We seek the share of Ga replaced by Al at which GaInN2 (R3m) has a lattice parameter c of 16.52 Å, within 0.01 Å. The answer comes from PBEsol calculations in Quantum ESPRESSO 7.5. The available settings are 0, 33.3, 66.7 and 100 %. No others can be used.

We start at 100 %. The result is 16.41 Å. The search started from an extreme setting. That run gave a value that was too low. All remaining settings therefore lie on one side. The next choice was 33.3 %, which gave 16.50 Å. The step helped but was too small. Going on to 0 % gives 16.55 Å. The search stops here with no match. The results for 0 % and 33.3 % enclose the target of 16.52 Å, but neither is close enough. Of the two, 33.3 % is closer, with 16.50 Å. A linear estimate puts the target at about 20 %.